**Determination of the strain along [0001] under uniaxial stress at which RbBe2BO3F2 (R32) attains a prescribed minimum direct gap**

For RbBe2BO3F2 (R32), the strain along [0001] under uniaxial stress is sought at which the minimum direct gap amounts to 7.97 eV, with a tolerance of 0.01 eV. Calculations with HSE06@PBE in GPAW serve to find it. The crystal structures had been relaxed beforehand with PBEsol. The settings open to calculation are restricted to -3, -2, -1 and 0 %.

At 0 %, the first run yields 7.91 eV. The first run was made at the outermost setting available, and the value it gave lies below the target. Only settings on one side therefore remain, and the next run is made at -2 %, which gives 8.04 eV. From a straight line through the two most recent results, the target is expected at about -0.9 %. At -1 %, the closest setting available, 7.97 eV is obtained. This is within the tolerance, and the search ends.